Calculations with PBE in CP2K are used to identify which of 13 crystals that contain zinc has a band gap of 1.3 eV, within 0.1 eV. The candidates are treated one at a time. All values refer to crystal structures that had been relaxed with LDA in an earlier step. The mean atomic mass of each candidate is already known and is listed below.

```
candidate,mean atomic mass (u)
ZnCo2Ag (C2/m),72.8
ZnAlGaO4 (R3m),32.3
ZnHgF4 (Cmmm),57.0
Mn6ZnGaN2 (Fm-3m),49.3
MgZn2S3 (Imm2),41.9
MgZn5S6 (P3m1),45.3
Zn4CdTe5 (I-4m2),101.2
Zn3Pd2 (P4/mmm),81.8
MgZn5O6 (P3m1),37.3
MgZnO2 (Fd-3m),30.4
Mg3Zn4CdS8 (Pm),44.0
MgZnO2 (Imma),30.4
CsZnBAsPO8 (P1),34.1
```

Earlier results for crystals that contain zinc show that those with a higher mean atomic mass mostly have a smaller band gap. This guides the choice of candidates.

1. The search begins with Zn3Pd2, which gives 0.0 eV.
2. With the value too low, ZnHgF4 is chosen next for its lower mean atomic mass of 57.0 u. Its result is 1.3 eV.

Having reached the target after two runs, the search ends with this crystal.